**Which share of Ag replaced by Au gives AgHgTeI (Pmma) the formation energy we want**

At what share of Ag replaced by Au does the formation energy of AgHgTeI (Pmma) come to −0.1523 eV/atom (within 0.0040 eV/atom)? To find out, we ran PBEsol calculations in VASP. Only a fixed set of settings is available for runs, namely 0, 25, 50, 75 and 100 %.

We start at 75 % and get −0.1801 eV/atom.

That is too low, and from one run we cannot tell which way to go, so the second run is at 25 %. It gives −0.2189 eV/atom.

Since that went the wrong way, the next run is at 100 %, on the opposite side. It gives −0.1544 eV/atom.

The target of −0.1523 eV/atom is met within the tolerance, and the search ends here.